TiSiO4 (Cmmm): strain along [100] under uniaxial stress required for a given mean nearest-neighbour distance

Problem: at which strain along [100] under uniaxial stress does the mean nearest-neighbour distance of TiSiO4 (Cmmm) reach 1.8276 Å, within 0.0009 Å? Calculations with PBE in GPAW answer this. The set of settings for which results can be obtained is limited to -2.25, -1.5, -0.75 and 0 %.

The search begins at 0 %, where the value is 1.8455 Å. With the value too high, the next setting is chosen on the side indicated by physics: stretching a crystal usually moves its atoms apart. This gives -1.5 %, with the result 1.8338 Å. Fitting a straight line to the last two runs gives roughly -2.29 %. The closest setting is -2.25 %, where the value is 1.8277 Å. The result lies within the tolerance, and the search stops here, after three runs.